For Hf4Nb3C7 (C2/m), we look for the share of Nb replaced by Ta that gives a formation energy of -0.922 eV/atom, to within 0.002 eV/atom. Each run is a PBEsol calculation in VASP. Only the settings 0, 33.3, 66.7 and 100 % are open to calculation, and no values in between can be tried.

Our first calculation is made at 0 %. It gives -0.887 eV/atom. Starting at an end of the range gave a value that was too high. That leaves a single direction to search in, and the next choice is 33.3 %. It yields -0.899 eV/atom. A linear estimate from the last two runs puts the target near 97 %. The nearest setting we can use is 100 %, and it gives -0.922 eV/atom. This is within the tolerance, and the search ends here after three runs.

To keep track of the procedure, the table below shows every run in turn, from the first to the last.

```
share replaced (%)  formation energy (eV/atom)
0                                       -0.887
33.3                                    -0.899
100                                     -0.922
```